We look for the biaxial strain in the (111) plane that brings the strain normal to the plane of Si (diamond) to 0.50 %, with a tolerance of 0.09 %, using PBEsol calculations in ABINIT 10.8.3. Calculations can only be run at the following settings: -2, -1, +1 and +2 %.

At +1 %, the first calculation gives -0.44 %.

The current value is too low, and a crystal that is stretched in a plane usually gets thinner across it. This points towards -1 %, where the result is 0.47 %.

This is within the tolerance, so the search stops here.